**Crystals of space group P-3m1: selecting by net spin moment per atom**

Search among 9 crystals of space group P-3m1 for a net spin moment per atom of 2.0 μB, within 0.1 μB. Each net spin moment per atom is calculated separately, with PBE in the unnamed plane-wave code. Below is the mean nearest-neighbour distance for each candidate, taken from earlier calculations.

```
candidate    mean nearest-neighbour distance (Å)
NbV2O6                                    2.0304
AlCo3                                     2.4742
Fe2Ni9Pt                                  2.4952
Fe2Pd                                     2.6243
Mn2FeO3                                   2.1936
Mn3In2Co6Sb                               2.5599
HfCdCu2O4                                 1.9072
Eu4HgSnS6                                 2.9047
Ti2NbO6                                   2.0525
```

The choice rests on earlier results for crystals of space group P-3m1. In these, the mean nearest-neighbour distance and the net spin moment per atom mostly rise together.

1. Ti2NbO6 is calculated first. It gives 0.1 μB.
2. Too low. Next comes a crystal with a larger mean nearest-neighbour distance, Fe2Pd (2.6243 Å). Result: 2.0 μB.

This is the crystal that was sought.